The question is which strain along [111] under uniaxial stress gives GaP (zinc blende) a density of 4.191 g/cm³, to within 0.005 g/cm³, and it is answered by r2SCAN calculations in VASP 6.6.1. Calculations are available only at -2, -1, 0, +1 and +2 %, so the answer has to be chosen from among these settings.

The first run, at 0 %, gives 4.135 g/cm³. As the value we have is too low, we use the fact that stretching a crystal usually lowers its density to decide where to go next. This points to -1 %, for which the calculation gives 4.162 g/cm³. On a straight line through the last two points, the target lies at about -2.1 %. The closest setting we can use is -2 %, and there the result is 4.189 g/cm³. This meets the target of 4.191 g/cm³ within the tolerance, which ends the search.

Taken together, the runs described so far are these, listed in the order in which they were performed:

| strain (%) | density (g/cm³) |
|---|---|
| 0 | 4.135 |
| -1 | 4.162 |
| -2 | 4.189 |